Task: among 15 crystals of space group P3m1, find one whose net spin moment per atom is 1.8 μB, within 0.1 μB. Candidates are computed one after another. We use PBE in Quantum ESPRESSO. The table gives the density of states near the Fermi level for each candidate. These values come from earlier calculations.

| candidate | DOS within 0.2 eV of the Fermi level (states/eV per atom) |
|---|---|
| Co2AgIr | 0.86 |
| MnCoTeSe | 0.87 |
| LaLu2TiO6 | 0.20 |
| Co2AgRu | 0.96 |
| Ti2Mo2CN3 | 0.54 |
| HfCrWC3 | 0.31 |
| ZnCd2CuO4 | 0.46 |
| Mn3TeS2 | 0.44 |
| TaCrP2 | 0.74 |
| CoNiRu2 | 1.20 |
| YScTi2O6 | 0.41 |
| MnCoPt | 1.17 |
| GaCuO2 | 0.42 |
| CoSnN2 | 0.42 |
| Ta2Cr3CN4 | 0.50 |

For crystals of space group P3m1, densities of states near the Fermi level and net spin moments per atom mostly rise together in earlier results. So a higher density of states near the Fermi level points to a larger net spin moment per atom. The choice follows this rule.

The first calculation is for Ta2Cr3CN4. It yields 0.1 μB. This is too low. So a crystal with a higher density of states near the Fermi level comes next. That is MnCoPt, with a density of states near the Fermi level of 1.17 states/eV per atom. It gives 1.8 μB. This crystal meets the target of 1.8 μB. The search stops here.